### Finding the share of Mg replaced by Ti that gives MgB2 (P6/mmm) a wanted lattice parameter c

We want to find the share of Mg replaced by Ti at which MgB2 (P6/mmm) attains a lattice parameter c of 3.28 Å, to within 0.02 Å. This is done with a series of calculations using PET-OMAD-S in UPET. Runs can be made at 0, 25, 50, 75 and 100 %, but not at values in between or beyond these.

The search opens with a run at 100 %, and the result is 3.18 Å.

The first run already used a setting at one end of the available range, and its value came out too low. Only settings on one side of it are therefore left to try, so the search moves on to 50 %, which gives 3.29 Å. The result is close enough to the target value of 3.28 Å to fall within the tolerance, and the search is complete after two runs.